Finding the biaxial strain in the (0001) plane that gives SiC (wurtzite) a chosen density

Here the density of SiC (wurtzite) should come out at 3.082 g/cm³, within 0.009 g/cm³. The unknown is the biaxial strain in the (0001) plane. We search for it with PBE runs in VASP. Runs are only possible at -1.5, -0.75, 0, +0.75 and +1.5 %.

The first run is at 0 %. It gives 3.172 g/cm³. The result so far is too high. Physics gives a guide here: stretching a crystal usually lowers its density. Following it, we choose +1.5 % and obtain 3.087 g/cm³. This is within the tolerance, so the search ends.